Searching crystals of space group Cm that contain antimony for a target minimum optical phonon frequency

Which of 13 crystals of space group Cm that contain antimony has a minimum optical phonon frequency of 60 cm⁻¹, within 3 cm⁻¹? The minimum optical phonon frequency is calculated for one candidate at a time with PET-OMat-S in UPET. Earlier calculations give the bulk modulus of each candidate:

| candidate | bulk modulus (GPa) |
|---|---|
| Al3Ga3Sb2N4 | 110.8 |
| Al2Sb6PN7 | 64.7 |
| AlB6Sb7 | 85.4 |
| In5Sb2AsP2 | 45.7 |
| Ga5BiSb4 | 41.0 |
| Al3Ga3Sb4As2 | 50.5 |
| AlGa2InSb4 | 42.8 |
| B3SbAsP | 122.6 |
| Sb4Te5Se | 12.9 |
| Al2Ga2SbAs3 | 58.2 |
| TaNb3Sb2As2 | 145.3 |
| Ti2BiSbO6 | 57.0 |
| Al3In2Sb3As2 | 48.7 |

In earlier results on crystals of space group Cm that contain antimony, the minimum optical phonon frequency was mostly higher for those with a higher bulk modulus. This trend guides the choice.

For Ga5BiSb4, the first candidate, the calculated minimum optical phonon frequency is 28 cm⁻¹.

Since the value falls short of the target, we pick AlB6Sb7, with a higher bulk modulus of 85.4 GPa. Its result is 59 cm⁻¹.

That matches the target of 60 cm⁻¹, and the search among the crystals stops here.